Finding the biaxial strain in the (010) plane that gives Ag3Sb (Pmmn) a set volume per atom

Find, with PET-MAD-S 1.6 in UPET 0.3.1, the biaxial strain in the (010) plane that gives Ag3Sb (Pmmn) a volume per atom of 19.50 Å³ within 0.03 Å³. Runs can be made at 0, +1, +2 and +3 % only.

The run at +2 % comes out at 19.67 Å³. Stretching a crystal usually gives it more volume. With the value too high, the search moves to 0 %, which gives 19.30 Å³.

Drawing a straight line through the last two results gives roughly +1.1 %. The closest setting, +1 %, yields 19.48 Å³. The target of 19.50 Å³ is met within the tolerance, and the search stops here.